### A screen of crystals of three elements for a chosen band gap

Using CP2K with rev-vdW-DF2, we go through 13 crystals of three elements, one at a time, to find a band gap of 1.8 eV within 0.1 eV. The crystal structures were relaxed beforehand with PBE. The candidates and their mean atomic mass, which is known in advance, are as follows.

```
candidate,mean atomic mass (u)
Li5NCl2 (P2/m),15
Si3Ge3N8 (Cc),30
CuAuSn2 (P-3m1),124
ZrHf2C3 (I4/mmm),81
Sc2InN3 (Immm),41
SrAlGa3 (I-4m2),65
KPS3 (C2/m),33
Mg2ZnPd (Heusler),55
CuAg5Sn2 (Pmm2),105
MgTi2O5 (Cmcm),25
CdPb2As2 (Cmc2_1),135
ScBN2 (Pna2_1),21
Zn4TeSe3 (P-43m),78
```

Among crystals of three elements, a higher mean atomic mass has mostly gone with a smaller band gap in earlier results, which helps us decide what to try.

Our first calculation is for Zn4TeSe3, and it gives a band gap of 0.8 eV. The value falls short, so we look for a lower mean atomic mass. Sc2InN3 has 41 u and gives 1.1 eV. Too low. We move to Li5NCl2, whose mean atomic mass is lower at 15 u, and get 2.0 eV. From a straight line through the last two points, the target should sit at a mean atomic mass of about 21 u. ScBN2, at 21 u, is the closest one left and gives 1.8 eV. With this result within the tolerance, we have found our crystal after four runs in total.